Finding the pressure that gives Al2GaSb2As (Imm2) a chosen mean nearest-neighbour distance

Using MACE-MPA-0 in MACE 0.3.16, we search for the pressure at which the mean nearest-neighbour distance of Al2GaSb2As (Imm2) comes to 2.5333 Å, allowing a deviation of 0.0040 Å. We can run the calculation only at 0, 1.5, 3, 4.5 and 6 GPa.

We begin at 0 GPa and obtain 2.5536 Å.

The value so far is too high. Since pressure usually brings the atoms closer together, the next run moves to 1.5 GPa, which gives 2.5319 Å. With this value inside the tolerance, the search stops. It takes two runs in all.